## Screening crystals of space group C222 for a given longitudinal speed of sound

The task is to find, among 9 crystals of space group C222, one with a longitudinal speed of sound within 0.10 km/s of 6.73 km/s. Each candidate requires a separate PET-OMAD-S calculation in UPET 0.3.1. The mean nearest-neighbour distance of each candidate is known from earlier calculations and is listed below.

```json
[
  {"candidate": "Si10SnC", "mean nearest-neighbour distance (Å)": 2.197},
  {"candidate": "Sc4Cu2AsPSe4", "mean nearest-neighbour distance (Å)": 2.480},
  {"candidate": "HfTa2Si6", "mean nearest-neighbour distance (Å)": 2.581},
  {"candidate": "HfV2Si6", "mean nearest-neighbour distance (Å)": 2.501},
  {"candidate": "Mg3Ag5", "mean nearest-neighbour distance (Å)": 2.826},
  {"candidate": "Ta2NbGe6", "mean nearest-neighbour distance (Å)": 2.651},
  {"candidate": "Ta2NbSi6", "mean nearest-neighbour distance (Å)": 2.565},
  {"candidate": "TiNb2Si6", "mean nearest-neighbour distance (Å)": 2.548},
  {"candidate": "WMo2Si6", "mean nearest-neighbour distance (Å)": 2.553}
]
```

In earlier results for crystals of space group C222, the longitudinal speed of sound mostly falls as the mean nearest-neighbour distance rises: a larger mean nearest-neighbour distance goes with a lower longitudinal speed of sound. The candidates are chosen accordingly.

Mg3Ag5 is calculated first. Its longitudinal speed of sound is 3.96 km/s.

Too low. Next: Sc4Cu2AsPSe4, with a smaller mean nearest-neighbour distance (2.480 Å). Result: 4.31 km/s.

The value is below the target, which calls for a smaller mean nearest-neighbour distance. Si10SnC, at 2.197 Å, gives 7.42 km/s.

The search ends without a result. From the results so far and the rule that guided the search, the wanted crystal should have a mean nearest-neighbour distance between 2.197 Å and 2.480 Å. No untried candidate lies in this range. The closest result is that of Si10SnC, 7.42 km/s.